**Finding the biaxial strain in the (001) plane at which W2MoO9 (Cmmm) reaches a target mean nearest-neighbour distance**

We sought the biaxial strain in the (001) plane at which the mean nearest-neighbour distance of W2MoO9 (Cmmm) reaches 1.895 Å, within 0.001 Å, using r2SCAN calculations in VASP 6.6.1. Only the settings -2.25, -1.5, -0.75 and 0 % are accessible in the present set of runs.

The first run, at 0 %, gives 1.902 Å. At this stage the result was too high. It is known that stretching a crystal usually moves its atoms apart, so -0.75 % was chosen next, giving 1.895 Å. No further settings were tried, as this value falls within the tolerance. The search thus required two runs.